The question: which of 9 crystals that contain strontium has an effective hole mass of 1.37 mₑ, within 0.04 mₑ? The effective hole mass is calculated with r2SCAN in the unnamed plane-wave code, for one candidate at a time. The geometries come from an earlier relaxation with PBE. Each candidate's band gap is already known from earlier work. Here they are.

```
candidate           band gap (eV)
Sr2ZrSnO6 (P4/mmm)           3.06
SrY4PbO8 (Amm2)              3.40
Sr2TaSbO6 (I4/m)             2.08
Sr2ZrHfO6 (I4/m)             4.38
SrPbBi4O8 (Amm2)             1.27
Sr2ZrTiO6 (P4/mmm)           2.18
SrTi2SnO6 (R32)              1.49
SrAg4PbO4 (C2)               2.12
SrSc4PbO8 (Amm2)             2.84
```

In crystals that contain strontium, band gap and effective hole mass mostly move together. Those with a larger band gap tend to have a larger effective hole mass. We choose with this in mind.

First up is SrSc4PbO8, with a result of 1.75 mₑ.

Too high. The next candidate should have a smaller band gap. We take Sr2ZrTiO6 (2.18 eV), which gives 1.40 mₑ.

That is the crystal we wanted. It took two runs.